Among 9 crystals that contain tantalum, the search is for a crystal with a density of states near the Fermi level of 1.9 states/eV per atom, allowing 0.1 states/eV per atom. Each candidate's density of states near the Fermi level is computed in turn with AM05 in Quantum ESPRESSO.

The following table gives the volume per atom for every candidate, taken from earlier calculations.

| candidate | structure | volume per atom (Å³) |
|---|---|---|
| TaN | rock salt | 10.447 |
| TaBe2 | cubic Laves | 11.335 |
| TaN | P6_3/mmc | 10.604 |
| TaNbN2 | P-3m1 | 10.602 |
| HfTa2CN2 | P3m1 | 10.950 |
| ZrTa2 | cubic Laves | 19.618 |
| HfTaN2 | P-3m1 | 11.168 |
| TaNbRu2 | P4/mmm | 15.494 |
| TaC | rock salt | 10.921 |

Earlier results for crystals that contain tantalum show that those with a larger volume per atom mostly also have a higher density of states near the Fermi level, and this guides the choice among the candidates. The search starts with TaBe2, which gives 0.6 states/eV per atom. The last result lies below the target, which points to a crystal with a larger volume per atom. ZrTa2, at 19.618 Å³, produces 1.9 states/eV per atom. This crystal fulfils the requirement, and no further candidates need to be examined.